The task was to find the biaxial strain in the (100) plane at which the volume per atom of WSn3O8 (Pmmm) reached 12.043 Å³, within 0.010 Å³. This was answered with calculations using PET-OMAD-S in UPET. The available settings were -0.5, 0, +0.5 and +1 %, and no runs were made at other values.

At +0.5 %, the first calculation gave 12.197 Å³. The result was too high, and it is known that stretching a crystal usually gives it more volume. The search therefore moved to 0 %, which gave 12.122 Å³. A linear estimate from the last two runs put the target at about −0.53 %, so we ran at −0.5 %, the closest setting available. It gave 12.048 Å³. With this result inside the tolerance, the search was complete after three runs.